The question is at which biaxial strain in the (110) plane the volume per atom of Ti2SnPbO6 (P4mm) comes to 13.027 Å³, within 0.020 Å³. It was answered by calculations with PET-OMAD-S using UPET. The settings available for the runs are limited to -1.5, -0.75, 0, +0.75 and +1.5 %.

The search was begun at 0 %, where 12.814 Å³ was obtained.
Because stretching a crystal usually gives it more volume, a value that is too low indicates on which side the next setting should lie. Accordingly, +1.5 % was tried, with a result of 13.035 Å³.
The target of 13.027 Å³ was thus met within the tolerance, and no further runs were made.
Exactly 13.027 Å³ would be obtained at about +1.446 %, according to interpolation between the runs.